Which of the crystals of space group Cm has the wanted band gap?

The task is to find, among 9 crystals of space group Cm, one with a band gap of 2.946 eV, within 0.060 eV. Candidates are calculated one after another with G0W0@HSE06 in VASP 6.6.1. Before these calculations, all structures were relaxed with a different method, PBEsol.

Each candidate is listed with its mean atomic mass, which is known beforehand.

```
candidate   mean atomic mass (u)
Mg2ZnCdTe4                    92
Mg3ZnTe4                      81
ZrWMoO8                       45
Zn4Te2SeS                     78
Cd4Te2SeS                    102
Mg2ZnPbTe4                   104
Mg2ZnHgTe4                   103
ZnCd3Te4                     114
MgZnCd2Te4                   103
```

Among crystals of space group Cm, a higher mean atomic mass has mostly gone with a smaller band gap in earlier results. This guides which candidate to try next.

1. We start with ZnCd3Te4, which gives 2.030 eV.
2. The value is too low. Mg2ZnCdTe4, whose mean atomic mass is lower at 92 u, comes next and gives 2.915 eV.

This crystal meets the target within the tolerance, and no further candidates need to be checked.